# Finding the thickness of a film with (0001) faces that gives ZnSnO3 (R-3) the desired minimum direct gap

Calculations with PBEsol in Quantum ESPRESSO 7.5 were used to determine at which thickness of a film with (0001) faces the minimum direct gap of ZnSnO3 (R-3) comes to 1.838 eV, within 0.040 eV. Runs are available at 4.7, 9.4, 14 and 18.7 Å and at no other settings, which means the setting in question can only be one of these.

The search begins at 9.4 Å, where the result is 2.087 eV. Being too high, this value calls for a second run to settle the direction, made at 4.7 Å and giving 2.520 eV.

That step led in the wrong direction, and a run on the opposite side, at 18.7 Å, yields 1.719 eV. With the target enclosed by the runs at 9.4 Å and 18.7 Å, the calculation is repeated at 14 Å, in between, yielding 1.833 eV. The run at 14 Å, with 1.833 eV, meets the target of 1.838 eV, and the search ends after four runs.